# Searching crystals that contain cadmium for a crystal of given band gap

Which of 10 crystals that contain cadmium has a band gap of 3.93 eV, within 0.10 eV? The band gap is computed one candidate at a time with LDA in GPAW. All structures had been relaxed with PBEsol before these runs.

The mean atomic mass is already known for each candidate:

\begin{tabular}{lr}
\hline
candidate & mean atomic mass (u) \\
\hline
ZnCd3HgTe5 (P1) & 124 \\
AlCd2AgTe4 (I-42m) & 109 \\
CdHgTeSe (P3m1) & 130 \\
SrCdAs2O7 (P-1) & 42 \\
HfZnCd (Imma) & 119 \\
CdTiO3 (R-3) & 42 \\
Na6CdCl8 (Fm-3m) & 36 \\
Zn2CdAg (Heusler) & 88 \\
MgZnCd2Te4 (Cm) & 103 \\
BeCd2HgSe4 (Pmm2) & 94 \\
\hline
\end{tabular}

The choice uses a trend from earlier results for crystals that contain cadmium: where the mean atomic mass is higher, the band gap is mostly smaller.

I started with Zn2CdAg. Its band gap comes out as 0.00 eV. Fell short. Next, Na6CdCl8, whose mean atomic mass is lower at 36 u, gives 3.93 eV. So this one matches 3.93 eV, and the search ends here.